We want the biaxial strain in the (001) plane at which GaAlP2 (P-4m2) has a mean nearest-neighbour distance of 2.381 Å, with a tolerance of 0.001 Å. Each run is an rSCAN calculation in GPAW. The available settings are 0, +0.5, +1 and +1.5 %. Values between them cannot be run.

Run 1 is at 0 % and gives 2.368 Å. At this point the result is too low. It is known that stretching a crystal usually moves its atoms apart. Applying this, the next setting is +1 %, and the run gives 2.377 Å.

The linear estimate from the last two runs is about +1.44 %. At +1.5 %, the nearest available setting, the result is 2.381 Å. The result meets the target of 2.381 Å within the tolerance. The search stops here.